# Searching crystals that contain carbon for a target band gap

Which of the 12 crystals that contain carbon reaches a band gap of 1.3 eV, within 0.3 eV, follows from calculations with MGGAC in VASP 6.6.1, run for one candidate at a time. Before these calculations, a relaxation with HSE06+D3 fixed the crystal structures. Below, the table shows the mean atomic mass of each candidate, available beforehand.

```
candidate	structure	mean atomic mass (u)
CS2	Pnma	25
SiH9C3Cl	P2_1/m	8
Te2C	Pnma	89
CO2	Pbcn	15
Se2C	Pnma	57
CO2	Pnma	15
AuCN	P6mm	74
Te2C	Pbcn	89
AgCN	P6mm	45
Se2C	Pbcn	57
CS2	Pbcn	25
H3SeC4	P2_1/c	16
```

For crystals that contain carbon, earlier results link a higher mean atomic mass to a smaller band gap in most cases. The choice of the next candidate follows this trend. The first result, for Se2C (Pnma), is 3.0 eV. That is too high, so the next candidate has a higher mean atomic mass: AuCN, with a mean atomic mass of 74 u. It gives 1.7 eV. Too high. A candidate with a higher mean atomic mass follows, namely Te2C (Pnma) at 89 u, and yields 1.4 eV. The search ends here, after three runs, with this crystal as the answer.